We seek the shear strain ε_xz at which ZnGeP2 (chalcopyrite) has a shortest interatomic distance of 2.306 Å, to within 0.001 Å. The answer comes from LDA calculations run in the unnamed code. The accessible settings are limited to 0, +0.4, +0.8, +1.2, +1.6 and +2 %.

A first run at +1.2 % gives 2.309 Å. Since the value is too high and one run gives no trend, a further run follows at 0 %. It gives 2.317 Å. Drawing a straight line through the two latest points places the target near +1.65 %. The run is made at +1.6 %, the nearest available setting, and gives 2.306 Å. This meets the target of 2.306 Å within the tolerance. Three runs were needed in total.

For reference, the runs are listed below. The order follows the sequence of the calculations.

```
strain (%)  shortest distance (Å)
1.2                         2.309
0                           2.317
1.6                         2.306
```